**Finding the thickness of a film with (10-10) faces that gives LiIO3 (P6_3) a chosen band gap**

We want the thickness of a film with (10-10) faces that brings the band gap of LiIO3 (P6_3) to 4.449 eV, to within 0.050 eV. Calculations with PBEsol in Quantum ESPRESSO 7.5 are used to find it. Runs are limited to 4.7, 9.4, 14 and 18.7 Å, and no other setting can be chosen.

At 9.4 Å, the first calculation gives 3.895 eV. This is below the target, and one run does not show which way to go, so a second run is made at 4.7 Å. It gives 4.449 eV. With that, the target is reached within the tolerance and the workflow stops.